Searching among crystals that contain yttrium for a given density of states near the Fermi level

The problem is to find which of 8 crystals that contain yttrium has a density of states near the Fermi level of 0.197 states/eV per atom, within 0.010 states/eV per atom. The density of states near the Fermi level is calculated with MS2 in GPAW, for one candidate at a time. The geometries were not optimized anew: they had been relaxed beforehand with r2SCAN. The table below gives the mean atomic mass of every candidate, which is known beforehand.

| candidate | mean atomic mass (u) |
|---|---|
| YTlAu2 (Heusler) | 172 |
| YCdAu2 (Heusler) | 149 |
| Y2Mg3Cd5 (Amm2) | 81 |
| YPt6B2 (P6/mmm) | 142 |
| Y3AlP4 (Pm-3m) | 52 |
| Y3TlP4 (Pm-3m) | 74 |
| YInAu2 (Heusler) | 149 |
| Y3InP4 (Pm-3m) | 63 |

For crystals that contain yttrium, earlier results indicate that the density of states near the Fermi level is mostly higher where the mean atomic mass is higher. The choice of candidate is guided accordingly. For YTlAu2, the first candidate, the density of states near the Fermi level is found to be 0.422 states/eV per atom. As the result is too high, we proceed to Y2Mg3Cd5, whose mean atomic mass of 81 u is lower. The calculation gives 0.522 states/eV per atom. The rule of thumb fails for Y2Mg3Cd5, whose result lies further from the target. Other factors besides the mean atomic mass must play a part. We continue the search. Since the value is too high, the next candidate should have a lower mean atomic mass. We choose Y3InP4 (63 u), which gives 0.169 states/eV per atom. The last two results suggest, on a straight line, a mean atomic mass of about 64 u. We therefore calculate Y3TlP4, whose mean atomic mass of 74 u is the closest remaining, and obtain 0.190 states/eV per atom. This crystal is therefore the one sought, and the search ends here.